Screening of crystals that contain iridium for a target volume per atom

This record covers a search among 12 crystals that contain iridium for a volume per atom of 12.0 Å³ within 0.3 Å³. The volume per atom of each candidate was calculated individually, using SevenNet-0 in SevenNet. The mean atomic mass was known for each candidate in advance:

| candidate | structure | mean atomic mass (u) |
|---|---|---|
| CoNiIr | P3m1 | 103 |
| IrSn | NiAs type | 155 |
| LuIr | CsCl type | 184 |
| Co3Ir | R-3m | 92 |
| Co3IrSi8 | Cmmm | 49 |
| TiIr | CsCl type | 120 |
| Ca2IrSnO6 | P4/mmm | 49 |
| Cu3Pt2Ir | P3m1 | 129 |
| FeNi2Ir | Heusler | 91 |
| TaIr3 | P6_3/mmc | 189 |
| SrCaIr3O8 | R3m | 64 |
| Al2CoIr | Heusler | 76 |

Earlier results for crystals that contain iridium showed that those with a higher mean atomic mass mostly had a larger volume per atom. This trend was used to choose the next candidate. The first candidate was TaIr3, with a volume per atom of 15.2 Å³. Too high. The next candidate, Cu3Pt2Ir, had a lower mean atomic mass (129 u) and gave 13.9 Å³. With the result too high, the search moved to a lower mean atomic mass: Co3Ir (92 u), which gave 12.2 Å³. The result met the target of 12.0 Å³ within the tolerance, so this was the crystal being sought.